**Locating a crystal of required band gap among crystals that contain aluminium**

Problem: from 14 crystals that contain aluminium, find a crystal with a band gap of 4.84 eV (tolerance 0.10 eV). The band gap is computed with AM05 in SIESTA 5.4.2 for one candidate at a time. The structures were not relaxed with the method used here but were obtained earlier with PBEsol.

Known mean atomic masses of the candidates:

```
candidate	structure	mean atomic mass (u)
Ga3AlN4	P3m1	36.5
AlGaW6	Pm-3	150.0
LaAl2BiO6	P4/nbm	49.8
AlMo3	Pm-3n	78.7
Y4Sc3AlN8	P2/m	39.3
GaAlAs2	Cm	61.6
GaAlP2	P3m1	39.7
AlBiS3	P2_1/m	66.4
ScAl2GaN4	Cm	28.1
Zr4HfAlN6	Pm	54.5
Al2Ga3InN6	P31m	38.5
BaTiAl2O6	P4/mmm	33.5
Al3GaO6	R-3	24.7
GaAl3N4	I-42m	25.8
```

For crystals that contain aluminium, earlier results suggest that a higher mean atomic mass usually comes with a smaller band gap, so the choice follows that trend.

For ScAl2GaN4, chosen first, the result is 3.10 eV. This is too low, so a crystal with a lower mean atomic mass is taken next: Al3GaO6, with 24.7 u. It gives 4.79 eV. This matches the target of 4.84 eV within the tolerance. The crystal sought has been found.